**Finding the biaxial strain in the (001) plane at which AlInBi2 (P-4m2) reaches a given mean nearest-neighbour distance**

Consider AlInBi2 (P-4m2). Calculations with rSCAN in VASP 6.6.1 are used to find the biaxial strain in the (001) plane at which its mean nearest-neighbour distance equals 2.8336 Å, to within 0.0010 Å. The setting cannot be varied freely here, because results can be obtained at 0, +0.8, +1.6 and +2.4 % and at no other values.

A first calculation at 0 % yields 2.8192 Å. At this stage the value is too low. It is known that stretching a crystal usually moves its atoms apart, and so the setting +0.8 % should bring the value closer to the target. The run gives 2.8268 Å. The straight line through the two latest runs meets the target at about +1.52 %. Taking the nearest available setting, +1.6 %, we find 2.8342 Å. That is close enough to 2.8336 Å to meet the tolerance, and the search is therefore finished.

The table below lists all the runs described above, in the order in which they were made.

\begin{tabular}{lr}
\hline
strain (\%) & mean nearest-neighbour distance (Å) \\
\hline
0 & 2.8192 \\
0.8 & 2.8268 \\
1.6 & 2.8342 \\
\hline
\end{tabular}